# Which of the crystals of space group I-4m2 that contain phosphorus has the wanted bulk modulus

Among 12 crystals of space group I-4m2 that contain phosphorus, we looked for one with a bulk modulus of 54.77 GPa, within 0.70 GPa. The bulk modulus was calculated with PBEsol in VASP 6.6.1, candidate by candidate. Earlier work had computed the formation energy for all candidates. The values follow.

```
candidate  formation energy (eV/atom)
Ga2InSb2P                     -0.1038
Al2InSbP2                     -0.2545
Al2BAsP2                      -0.2190
GaIn2P3                       -0.2470
Ga2In3P5                      -0.2591
AlGa2As2P                     -0.3743
In5As2P3                      -0.1955
Ga2InAs2P                     -0.2671
Ga3SbP2                       -0.2469
AlGa4As4P                     -0.3476
Al2InP3                       -0.4379
AlGa2SbP2                     -0.3048
```

Earlier results for crystals of space group I-4m2 that contain phosphorus showed a pattern. Those with a higher formation energy mostly had a lower bulk modulus. This guided the choice.

1. First came AlGa4As4P. Its bulk modulus was 72.97 GPa.
2. This was too high. We picked In5As2P3, with a higher formation energy of -0.1955 eV/atom. The result was 61.96 GPa.
3. Too high. The next candidate needed a higher formation energy. Ga2InSb2P had -0.1038 eV/atom and gave 54.95 GPa.

This was the crystal we were looking for. The search stopped.